Selecting from crystals of space group P3m1 by elastic constant C33

Among 11 crystals of space group P3m1, I searched for one whose elastic constant C33 is 190.7 GPa to within 10.0 GPa. Each candidate was calculated separately with SevenNet-0 in SevenNet 0.13.0.

For each candidate, the volume per atom from earlier calculations is as follows.

```
candidate   volume per atom (Å³)
WSiC2                     11.537
AlGa5As5P                 23.243
AlIn2SbAs2                29.609
ZrHfNbN3                  11.700
EuSnAsN                   23.378
Zn4TeSe3                  25.086
FeCo4Ni                   10.878
AlBAsN                    12.611
Ce2YScO6                  14.076
Si5Ge2PbC4                15.159
Ti2Cr2SiC3                10.612
```

Earlier results for crystals of space group P3m1 link the two properties: a larger volume per atom mostly means a lower elastic constant C33. I pick the candidate accordingly. I began with Ti2Cr2SiC3, whose elastic constant C33 I calculated as 313.2 GPa. Since the value exceeds the target, I took Si5Ge2PbC4, whose volume per atom is larger at 15.159 Å³. The result was 62.6 GPa. The two latest results, joined by a straight line, point to a volume per atom of roughly 12.835 Å³. I chose AlBAsN, whose volume per atom of 12.611 Å³ is closest, and got 292.6 GPa. From a straight line through the last two results, the target lies at a volume per atom of about 13.740 Å³. The run for Ce2YScO6, the nearest remaining candidate at 14.076 Å³, gave 121.4 GPa. After four runs, I am ending the search without a match. Based on the results so far and the rule guiding the search, the crystal I am looking for should have a volume per atom between 12.611 Å³ and 14.076 Å³, but none of the untried candidates falls in that range. The closest result was that of Ce2YScO6, with 121.4 GPa.